### Finding the biaxial strain in the (001) plane at which Si7Sn (P-43m) reaches a target strain normal to the plane

We now ask at which biaxial strain in the (001) plane the strain normal to the plane of Si7Sn (P-43m) reaches -0.59 %, to within 0.10 %, and we answer this with calculations using GFN1-xTB in tblite 0.8.0. In answering this, we are restricted to the settings at which a run can be made, namely -1, -0.5, +0.5 and +1 %.

The search opens with a run at +1 %, which gives -1.06 %. To correct a value that is too low, we use the fact that a crystal that is stretched in a plane usually gets thinner across it. It points to +0.5 % as the next setting, for which we find -0.54 %. Since this is within the tolerance of the target, the search ends at this point. Between the runs, interpolation puts the point of exactly -0.59 % near +0.548 %.